# Search among crystals that contain zirconium for a given formation energy

This search goes through 14 crystals that contain zirconium, one at a time, until one shows a formation energy of -1.39 eV/atom within 0.10 eV/atom. Method: SevenNet-l3i5 in SevenNet 0.13.0.

The candidates, with volume per atom as known from earlier calculations:

```
candidate   structure  volume per atom (Å³)
ZrTa3Si8           Cm                15.457
ZrHf2C3          Cmcm                12.779
ZrTi2O           Cmmm                15.019
ZrHf2SnO8          Cm                14.364
PbZrO3           Pnma                14.577
ZrNiP2         P4/nmm                14.724
ZrHf3O8         P-42m                11.380
Zr2NbN3         P-3m1                11.825
ZrHf3O8          P2_1                11.834
CaZrAl2O6         R32                10.070
ZrHf2NbO8        C2/m                12.781
ZrSnTe4         P-4m2                32.494
LiScZr2O6       I-42m                12.889
LiLaZrHfO6        I-4                13.568
```

Among crystals that contain zirconium, a larger volume per atom has mostly gone with a higher formation energy in earlier results, so that guides which candidate to try. The search begins with ZrHf2SnO8, whose formation energy is -2.99 eV/atom. To raise the result, the next crystal has a larger volume per atom: ZrTa3Si8, at 15.457 Å³. Its calculation gives -0.47 eV/atom. The value lies above the target. A smaller volume per atom is called for, and PbZrO3, at 14.577 Å³, gives -2.43 eV/atom. Since the value is too low, ZrTi2O is tried next for its larger volume per atom of 15.019 Å³. It gives -1.45 eV/atom. Found after four runs: this crystal is within the tolerance of the target value.